The question here is at which biaxial strain in the (0001) plane the maximum zone-centre phonon frequency without LO shift of Si4PbC5 (R3m) reaches 928.22 cm⁻¹, within 2.00 cm⁻¹. I answer it with calculations using PBE in the unnamed plane-wave code. Runs are possible only at the following settings: -3.6, -2.4, -1.2 and 0 %.

Starting at 0 %, the calculation gives 906.33 cm⁻¹. The starting point was the extreme setting, and the value it produced was too low. Because no setting lies further out, the remaining candidates are all on one side. Running -1.2 % gives 917.41 cm⁻¹. A linear estimate from the last two points puts the target near -2.4 %. I run at -2.4 %, the closest setting, and get 929.21 cm⁻¹. This meets the target of 928.22 cm⁻¹ within the tolerance, which ends the search.